The search covers 9 crystals that contain phosphorus, and ends when a candidate with an isotopically pure lattice thermal conductivity at 300 K of 13 W/(m K), within 2 W/(m K), is found. Each PBEsol calculation is done in VASP.

The Debye temperature of each candidate, known from earlier calculations, is listed below.

| candidate | structure | elastic Debye temperature (K) |
|---|---|---|
| CdP2O6 | P-31m | 651.2 |
| Al2AsP | P-4m2 | 442.9 |
| AlGa2AsP2 | I-4m2 | 412.1 |
| B2PN | P3m1 | 1233.5 |
| AlPS4 | I-4 | 311.0 |
| Al2GaP2N | Cm | 549.5 |
| AlBP2 | P3m1 | 685.8 |
| BPS4 | I-4 | 415.4 |
| K4HgP2 | R-3m | 180.6 |

The choice is guided by earlier results for crystals that contain phosphorus: in these, the isotopically pure lattice thermal conductivity at 300 K is mostly higher where the Debye temperature is higher. AlGa2AsP2 is tried first and gives 28 W/(m K). This is too high, so a crystal with a lower Debye temperature is tried next: K4HgP2, whose Debye temperature is 180.6 K. It gives 1 W/(m K). A linear estimate from the last two results points to a Debye temperature of roughly 283.5 K. The closest remaining candidate is AlPS4, at 311.0 K, which gives 6 W/(m K). Search closed after three runs. On the evidence gathered, the wanted Debye temperature should lie between 311.0 K and 412.1 K. None of the candidates not yet calculated falls in that window. Of those calculated, AlPS4 came nearest, at 6 W/(m K).